Which of 16 crystals that contain titanium has a band gap of 3.800 eV, to within 0.070 eV? To answer this, the band gap is calculated for one candidate at a time, with LDA+U in SIESTA 5.4.2. The crystal structures had been relaxed beforehand with another method, PBEsol.

The mean atomic mass of each candidate is known already. The values are these:

```
candidate,structure,mean atomic mass (u)
BaCaTi2O6,P4/mmm,37
TiO2,P2_1/c,27
BaTi2PbO6,P4/mmm,54
Sr2ZrTiO6,P4/mmm,41
TiO2,P3_221,27
Li2TiGeO5,P4/nmm,24
ZrTiPb2O6,I4/m,65
TiSi2O6,C222,22
BaSrTi2O6,Fm-3m,42
BaTi2PbO6,I4mm,54
Ba2ZrTiO6,P4mm,51
ZrTiPb2O6,P4/mbm,65
Sr2ZrTiO6,I4/m,41
Sr2ZrTiO6,Amm2,41
Sr2ZrTiO6,Fm-3m,41
CaTi2PbO6,Pmm2,44
```

The choice is guided by earlier results for crystals that contain titanium, in which those with a higher mean atomic mass mostly have a smaller band gap.

Starting with TiSi2O6, we obtain a band gap of 4.441 eV.

That is too high, so the next candidate is a crystal with a higher mean atomic mass: BaCaTi2O6, whose mean atomic mass is 37 u. It gives 2.043 eV.

Since the value falls short of the target, the next candidate should have a lower mean atomic mass. This is Li2TiGeO5, at 24 u, which yields 3.823 eV.

That matches the target, 3.800 eV, and the search ends here.